At which biaxial strain in the (001) plane does the in-plane stress of Hf3Nb5N8 (Fmm2) reach 17.24 GPa, within 2.00 GPa? Calculations with MACE-MPA-0 in MACE answer this. We can run at -3, -1.5, +1.5 and +3 %. No other settings are possible.

First run: at -1.5 %, the value is -9.48 GPa. The current value is too low. The next setting follows from physics, because more stretching needs more tensile stress. We choose +1.5 %. It yields 8.48 GPa.

A straight line through the last two runs reaches the target at about +3.0 %. The nearest available setting is +3 %. It gives 15.88 GPa. This is close enough to the target of 17.24 GPa. The search is complete.